### The hunt through crystals that contain indium for a given shear modulus

To find which of 10 crystals that contain indium reaches a shear modulus of 30 GPa, to within 1 GPa, the candidates go through MACE-MPA-0 calculations in MACE 0.3.16 one at a time. Each candidate's formation energy has been calculated before. The values are as follows.

```
candidate               formation energy (eV/atom)
AlGa6InAs8 (Pm)                              -0.34
Al3In2As4N (Cm)                              -0.34
Al2In3As4P (R3m)                             -0.32
Ti4In2BO (P-3m1)                             -0.89
In4As3P (R3m)                                -0.24
YSc3In2P5N (C2/m)                            -0.84
GaInSb2 (P-4m2)                              -0.13
In2Ni2Au (P3m1)                              -0.16
Al2Ga2In4Sb3As5 (Amm2)                       -0.23
AlIn3Sb2P2 (Cmm2)                            -0.19
```

The search is guided by earlier results for crystals that contain indium, in which a higher formation energy usually came with a lower shear modulus. First up is Ti4In2BO, which gives 56 GPa. The result is too high. Aiming lower, we pick a candidate with a higher formation energy, namely Al2Ga2In4Sb3As5 with -0.23 eV/atom, and obtain 23 GPa. Since the result is too low, the search turns to Al3In2As4N, whose formation energy is lower at -0.34 eV/atom. Its result is 29 GPa. This crystal meets the target, and the search stops here.